Sought: a crystal among 14 crystals of four elements whose band gap is 3.96 eV, within 0.20 eV. The band gap is obtained with G0W0@PBEsol in VASP, for one candidate at a time. The geometries were taken from an earlier relaxation with PBEsol.

The mean atomic mass of each candidate is already known and is listed below.

```
candidate	structure	mean atomic mass (u)
AlIn2As2P	I-4m2	72.9
BaCaZr2O6	P4/mmm	45.6
AlBSbP	P3m1	47.6
CaHfAl2O6	Imm2	36.9
AlGa2As2P	Imm2	57.9
MgZnTeSe	Pmm2	74.1
Tl3AsSe2S	Cm	125.4
Ba2HfTiO6	P4/mmm	59.7
MgTi2GeO6	R3	28.9
SrLiAlF6	P312	26.2
ZrHfGe2O8	I-4	45.2
CsRbPtCl6	F-43m	69.6
Hf3TiNi4Si4	P-43m	77.5
Ba2YBiO6	Fm-3m	66.9
```

A trend known from earlier results for crystals of four elements was used: a higher mean atomic mass mostly goes with a smaller band gap. MgZnTeSe is calculated first. A band gap of 2.25 eV is obtained. The last value lies below the target. Moving to a lower mean atomic mass, Ba2HfTiO6 (59.7 u) is calculated, and 3.97 eV is obtained. The target of 3.96 eV is matched within the tolerance by this crystal, and the search was closed after two runs.